The question here was which of the 12 crystals that contain selenium reaches a transverse speed of sound of 2.902 km/s to within 0.040 km/s. I used PBEsol in VASP and calculated the candidates one after the other.

From earlier calculations, I already knew the volume per atom of each candidate. These values are listed here:

```
candidate       structure  volume per atom (Å³)
Zn3Se2S             I-4m2                  21.3
SnPb4Se5           I4/mmm                  28.0
Y4SeS3              Pm-3m                  21.0
Li2Se        antifluorite                  17.5
ZnBeTeSe              R3m                  22.4
Pb3Te2Se            P-3m1                  31.7
Cd4Te3Se               Cm                  32.7
Pb4Te3Se            Pm-3m                  32.2
LiIn3As2Se2         P-4m2                  27.0
Zn4TeSe2S           P-42m                  22.9
KNa7Se4             P-43m                  27.3
Pb3SeS2            I4/mmm                  26.6
```

I chose the next candidate based on earlier results for crystals that contain selenium, where a larger volume per atom usually comes with a lower transverse speed of sound. My first calculation was for KNa7Se4, with a result of 2.175 km/s. Since the result was below the target, I moved to a smaller volume per atom and tried Y4SeS3 (21.0 Å³), which gave 2.882 km/s. This crystal is the one I was looking for, so the search ended there.